Among 9 single layers, a crystal with an ionisation energy of 7.5 eV is sought, within a tolerance of 0.1 eV. Each candidate is calculated in turn, with HISS in the unnamed plane-wave code. The structures used here are those obtained from a relaxation with HSE06+D3.

The band gap of each candidate is known from earlier calculations and is listed below.

```
candidate  band gap (eV)
Ga2SnI6              3.3
Bi2Te3               1.5
SiS2                 2.7
YSiTe3               1.9
HfW2O8               6.2
ZrS3                 2.4
NbBr2O               2.3
CaCl2O4              5.7
GeSbTe3              1.4
```

For single layers, previous results indicate that the ionisation energy is mostly higher when the band gap is larger. This is used to order the candidates.

1. Starting with HfW2O8, the result was 10.9 eV.
2. The result exceeds the target. The next candidate is therefore ZrS3, whose band gap is smaller at 2.4 eV. Its result was 7.0 eV.
3. A linear estimate from the last two results placed the target at a band gap of about 2.9 eV. The nearest candidate left was SiS2 (2.7 eV), which gave 7.4 eV.

This identifies the crystal in question, and no further candidates were examined.